The task is to find the biaxial strain in the (100) plane at which ZrGeO4 (I4_1/a) has a mean nearest-neighbour distance of 1.8268 Å, within 0.0005 Å. I use HSE06 calculations in the unnamed code for it. Keep in mind that the setup allows -1.6, -0.8, 0, +0.8 and +1.6 % and nothing else.

I start at 0 % and get 1.8297 Å. So far the value comes out too high. I choose -0.8 % next because stretching a crystal usually moves its atoms apart, and it gives 1.8267 Å. This lies within the tolerance, so I stop the search. Interpolating between the runs, exactly 1.8268 Å would come at about -0.773 %.